The question addressed by these PBEsol calculations in VASP 6.6.1 is at which biaxial strain in the (0001) plane the mean nearest-neighbour distance of Hf4TaC2N3 (R-3m) equals 2.263 Å, within a tolerance of 0.001 Å. Runs can be performed at 0, +0.8, +1.6 and +2.4 %, and at no settings in between.

We start at 0 %, where the calculation yields 2.242 Å. At this point the result is too low. It is known that stretching a crystal usually moves its atoms apart. This points the search toward +0.8 %, where the value is 2.249 Å. A linear estimate from the last two results places the target near +2.40 %, so the next run is at +2.4 %, the closest available setting. It yields 2.263 Å. That value is close enough to the target of 2.263 Å, and no further runs are needed.

For reference, the runs described so far are listed below in the order of calculation.

| strain (%) | mean nearest-neighbour distance (Å) |
|---|---|
| 0 | 2.242 |
| 0.8 | 2.249 |
| 2.4 | 2.263 |